Using VASP with rev-vdW-DF2, we determined which pressure brings the volume per atom of NbCl3O (P4_2/mnm) to 20.13 Å³, allowing a deviation of 0.20 Å³. Runs are available at 0, 1.5, 3 and 4.5 GPa and at no other settings.

The initial setting of 4.5 GPa results in 19.50 Å³. Because pressure lowers the volume per atom, a result that is too low points towards 1.5 GPa. The calculation at that setting gives 21.12 Å³.

A straight line through the last two runs reaches the target at about 3.3 GPa. The nearest available setting is 3 GPa, which gives 20.19 Å³. With the target of 20.13 Å³ now matched within the tolerance, the search ends after three runs.